Picking from crystals of space group I4/mmm that contain phosphorus by formation energy

Target formation energy: -0.665 eV/atom, within 0.020 eV/atom. Candidates: 12 crystals of space group I4/mmm that contain phosphorus. Calculated one by one, SevenNet-0, SevenNet. Below is the mean nearest-neighbour distance for every candidate, taken from earlier calculations.

| candidate | mean nearest-neighbour distance (Å) |
|---|---|
| In3Sb2P | 2.8166 |
| LaFe2P2 | 2.3920 |
| BaRu2P2 | 2.5586 |
| SrFe2P2 | 2.4029 |
| Hf2TiP2O | 2.3280 |
| BaMnSbP | 2.7939 |
| LaRu2P2 | 2.5225 |
| BaFe2P2 | 2.4347 |
| BaMn2P2 | 2.4897 |
| LaNi2P2 | 2.4672 |
| Ti2Ta2P3N | 2.3070 |
| Ti2Ta2PN3 | 2.1947 |

Among crystals of space group I4/mmm that contain phosphorus, earlier results link a larger mean nearest-neighbour distance to a higher formation energy in most cases. The choice follows this. Began with Hf2TiP2O, which gives -1.536 eV/atom. Under target, so larger mean nearest-neighbour distance next. Candidate BaMnSbP, mean nearest-neighbour distance 2.7939 Å. Result: -0.655 eV/atom. So this crystal meets the target of -0.665 eV/atom. Search finished after two runs.